# Finding a crystal of a chosen band gap among crystals with the zinc-blende structure

Which of 13 crystals with the zinc-blende structure has a band gap of 2.033 eV, within 0.080 eV? Candidates are calculated one after another with WC, run in FLEUR. The geometries used here come from an earlier relaxation with PBEsol.

The mean atomic mass of each candidate is already known and is listed below.

| candidate | mean atomic mass (u) |
|---|---|
| NiSe | 68.8 |
| AlAs | 51.0 |
| ZnS | 48.7 |
| AlSb | 74.4 |
| InAs | 94.9 |
| CdSe | 95.7 |
| ScAs | 59.9 |
| GaBi | 139.4 |
| AlN | 20.5 |
| AlP | 29.0 |
| CuSe | 71.3 |
| NbC | 52.5 |
| GaP | 50.3 |

Previous results for crystals with the zinc-blende structure indicate that a higher mean atomic mass mostly comes with a smaller band gap. Candidates were chosen with this in mind.

First candidate: AlN. Result: 3.218 eV. To bring the result down, ScAs is calculated next, with a higher mean atomic mass of 59.9 u. It gives 1.480 eV. A straight line through the last two points meets the target at a mean atomic mass of about 47.4 u. ZnS is taken as nearest, at 48.7 u, and gives 2.052 eV. With this, a crystal matching the target of 2.033 eV is identified. The search ends here.